### Screening films with (110) faces that contain oxygen for a target ionisation energy

Among 12 films with (110) faces that contain oxygen, the workflow seeks one with an ionisation energy within 0.2 eV of 2.8 eV, calculating the ionisation energy with r2SCAN in VASP for one candidate at a time. Structure relaxation was done separately, with LDA.

The following band gaps come from earlier calculations on the candidates.

```
candidate,crystal structure,film,band gap (eV)
NbBO4(110),I4_1/amd,8.7 Å,3.206
CdO(110),zinc blende,14.2 Å,0.492
Si6SbN5O3(110),–,"14 Å, Sb at the surface",0.839
HfO2(110),rutile,10.1 Å,3.336
SiO2(110),C222_1,4.3 Å,6.400
Si2N2O(110),–,"14 Å, N at the surface",4.330
SrO(110),rock salt,5.4 Å,1.488
CaO(110),rock salt,13.3 Å,2.687
TiO2(110),P4_2/mnm,12.9 Å,2.471
MgZnO2(110),P4/mmm,12.6 Å,2.010
ZrHfO4(110),I4_1/a,7.1 Å,4.047
CsKO(110),half-Heusler,11.7 Å,1.408
```

Within films with (110) faces that contain oxygen, candidates with a larger band gap have mostly shown a higher ionisation energy in earlier results, which directs the selection. First, SiO2(110) is calculated. Its ionisation energy is 8.8 eV. Too high. A candidate with a smaller band gap is next, SrO(110) (1.488 eV), which gives 2.9 eV. With this crystal the target 2.8 eV is met, and the search ends after two runs.